The strain along [0001] under uniaxial stress required for the minimum direct gap of Li2HfWO6 (R3) to reach 3.177 eV, within a tolerance of 0.005 eV, is located by a series of PW91 runs in SIESTA 5.4.2. Prior to these calculations, all structures were relaxed with PBE. Only the settings -4.5, -3, -1.5 and 0 % were accessible to the calculations.

An initial run at 0 % yields 3.079 eV. The value from the first run at an extreme setting was found to be too low, which left settings on one side only. -1.5 % was taken next and gave 3.119 eV. Linear estimation based on the last two runs gives a setting of about -3.7 %. The run at -3 %, the closest available, results in 3.161 eV.

The previous step brought the value closer to the target without reaching it. Continuing to -4.5 % gives 3.178 eV. This result is within the tolerance, so the search was concluded. If the runs are interpolated, exactly 3.177 eV is reached at about -4.41 %.

All runs described above are listed in the table below in the order in which they were performed.

| strain (%) | minimum direct gap (eV) |
|---|---|
| 0 | 3.079 |
| -1.5 | 3.119 |
| -3 | 3.161 |
| -4.5 | 3.178 |